We seek the pressure at which W2MoO9 (P4/mmm) has a mean nearest-neighbour distance of 1.920 Å, to within 0.001 Å, and determine it with MACE-MPA-0 calculations in MACE. We are restricted to the settings 0, 1.5, 3 and 6 GPa, since these are the only ones for which calculations can be run.

Starting at 6 GPa, we find 1.910 Å. The value so far is too low. Since pressure usually brings the atoms closer together, the next setting lies on the side that corrects this, and it is 3 GPa. It gives 1.919 Å. This is close enough to the target, and no further run is needed.